### Searching crystals of space group I4/mmm that contain carbon for a target formation energy

Which of 12 crystals of space group I4/mmm that contain carbon has a formation energy of −0.52 eV/atom, within 0.07 eV/atom? The formation energy is calculated with PBEsol in Quantum ESPRESSO 7.5, one candidate at a time.

Earlier calculations give the volume per atom of each candidate:

| candidate | volume per atom (Å³) |
|---|---|
| Zr4As4C | 25.8 |
| BaC2 | 22.3 |
| HfTa2NbC4 | 11.2 |
| Zr5C2N3 | 12.2 |
| Hf2VC3 | 11.2 |
| Pt4BC | 12.7 |
| HfTi2C3 | 10.8 |
| Hf4P4C | 23.3 |
| ZrHf2CN2 | 11.8 |
| Ti2MoCN2 | 9.6 |
| Hf3C2N | 12.0 |
| Li2YB2C | 12.5 |

For crystals of space group I4/mmm that contain carbon, earlier results link a larger volume per atom mostly to a higher formation energy. The next candidate is picked accordingly.

The first run, for Zr5C2N3, gives −1.58 eV/atom.

Too low, hence Hf4P4C, with volume per atom 23.3 Å³, which is larger. It gives −0.49 eV/atom.

So this crystal is the one sought.